Among 11 crystals that contain iron, the crystal with a net spin moment per atom of 1.265 μB, within 0.050 μB, was searched for by calculating candidates individually with PBE in VASP. All calculations were carried out on structures relaxed beforehand with PBEsol. Values of density of states near the Fermi level for each candidate, taken from earlier calculations, are listed below.

```
candidate    structure  DOS within 0.2 eV of the Fermi level (states/eV per atom)
FeCoNi2           Pmmm                                                       0.89
BaFeSn2O6       P4/mmm                                                       0.36
Fe2CoNi3Pt2       Pmm2                                                       0.63
Li3Fe3Se4           Cm                                                       0.80
Fe2RuPb        Heusler                                                       1.14
Fe4Pt           I4/mmm                                                       1.04
Mn2FeNi4Pt        Pmm2                                                       1.11
RbSrFe4As4        C2/m                                                       0.76
MnFeGe2           P2_1                                                       0.70
FeCo6Pt         P4/mmm                                                       1.15
CrFeAsP           P3m1                                                       0.59
```

Earlier data for crystals that contain iron suggest that the density of states near the Fermi level and the net spin moment per atom vary together: where the density of states near the Fermi level is higher, the net spin moment per atom is mostly larger as well. The choice of candidates followed this pattern. The search started with BaFeSn2O6, yielding 0.400 μB. Since the value was too low, RbSrFe4As4 was calculated next, its density of states near the Fermi level of 0.76 states/eV per atom being higher. The result was 0.178 μB. Against expectation, RbSrFe4As4 took the value further from the target. The density of states near the Fermi level therefore does not determine the outcome on its own, and the search proceeded. To raise the value, a candidate with a higher density of states near the Fermi level was selected. Fe2RuPb, with 1.14 states/eV per atom, gave 1.435 μB. A straight line through the last two results places the target at a density of states near the Fermi level of about 1.09 states/eV per atom. Of the remaining candidates, Mn2FeNi4Pt (1.11 states/eV per atom) comes closest, and it gave 1.289 μB. As the value lies within the tolerance, this is the crystal sought, found after four runs.